**Searching crystals that contain silicon for a wanted band gap**

The task is to find, among 15 crystals that contain silicon, a crystal with a band gap of 2.800 eV give or take 0.200 eV. We work through the candidates one by one, using HSE03 in the unnamed code. Before these calculations, all structures were relaxed with PBEsol.

Here is the mean atomic mass of each candidate, known before the search begins.

| candidate | structure | mean atomic mass (u) |
|---|---|---|
| TiSiC2 | P6_3mc | 24.99 |
| Si2SnO6 | C222 | 30.10 |
| HfSiC2 | P6_3mc | 57.65 |
| SiSn3O8 | C2/m | 42.68 |
| Al2SiGeO7 | Cm | 24.24 |
| SiGe5N8 | Pm | 35.95 |
| Sc2SiGeO7 | Cm | 27.51 |
| MoSiSn | P3_212 | 80.92 |
| Si3As4 | P31c | 54.85 |
| Si4SnC | P1 | 40.51 |
| Sc2TiSiO7 | Cm | 25.26 |
| ZrSiO4 | Cmmm | 30.55 |
| ZrSiGe2O8 | Cmm2 | 32.71 |
| MgSiN2 | Pna2_1 | 20.10 |
| SiGe3O8 | C2/m | 31.16 |

When choosing among crystals that contain silicon, it helps that a higher mean atomic mass has mostly gone with a smaller band gap in earlier results for such crystals. We let this guide the search. First up is Si3As4. Its band gap is 0.574 eV. We are too low, which points to a crystal with a lower mean atomic mass. With 40.51 u, Si4SnC fits, and it gives 0.430 eV. The result for Si4SnC moved away from the target, against the rule of thumb, so mean atomic mass is not all that matters. The search goes on. We are too low, which points to a crystal with a lower mean atomic mass. With 20.10 u, MgSiN2 fits, and it gives 5.257 eV. From a straight line through the previous two results, the target should sit at a mean atomic mass near 30.49 u. The best match left is ZrSiO4, whose mean atomic mass is 30.55 u, and it gives 2.811 eV. This crystal matches the target of 2.800 eV, so the search ends after four runs.